Adjusting pressure to reach a target density for Ge2CO6 (C222)

The aim is to find the pressure at which the density of Ge2CO6 (C222) reaches 3.813 g/cm³, within 0.010 g/cm³. This is determined with r2SCAN calculations in the unnamed code. Runs are available at 0, 2.5, 5 and 7.5 GPa and at no intermediate or further settings.

At 0 GPa, the first calculation gives 3.594 g/cm³. The result so far is too low. Since pressure raises the density, the next run used 5 GPa, which gave 3.738 g/cm³. Drawing a straight line through the last two points puts the target near 7.6 GPa. The run at 7.5 GPa, the nearest available setting, gives 3.813 g/cm³. This is sufficiently close to the target of 3.813 g/cm³, so the search ends after three runs.